Using MACE-MPA-0 in MACE, we look for the pressure that brings the volume per atom of Rb5ICl4 (P4/mmm) to 36.893 Å³, within 0.300 Å³. We can run calculations at 0, 0.5, 1 and 1.5 GPa and at no other settings.

We start at 1.5 GPa, which gives 35.294 Å³. The value so far is too low. Since pressure lowers the volume per atom, the next run moves to 1 GPa, which gives 36.360 Å³. The direction was right but the step too short. A run further on, at 0 GPa, gives 39.280 Å³. Since the results at 0 GPa and 1 GPa bracket the target, we try 0.5 GPa, which lies between them, and get 37.668 Å³. No setting meets the tolerance. The target of 36.893 Å³ lies between the results for 0.5 GPa and 1 GPa, which are neighbours among the available settings, but neither is close enough. The nearer of the two is 1 GPa, at 36.360 Å³. A straight line between the two results reaches the target at about 0.80 GPa.